**Which biaxial strain in its plane gives VClO (single layer) the wanted mean nearest-neighbour distance**

The aim is to find the biaxial strain in its plane at which VClO (single layer) has a mean nearest-neighbour distance of 2.069 Å, to within 0.002 Å. Calculations use PBEsol in VASP. Only the settings -2, -1, 0, +1 and +2 % can be computed, and the search is restricted to them.

At 0 %, the first result is 2.079 Å.
The current result is too high, and stretching a crystal usually moves its atoms apart. The search accordingly continues with -1 % and obtains 2.069 Å.
The result is close enough to 2.069 Å, and no further runs are needed.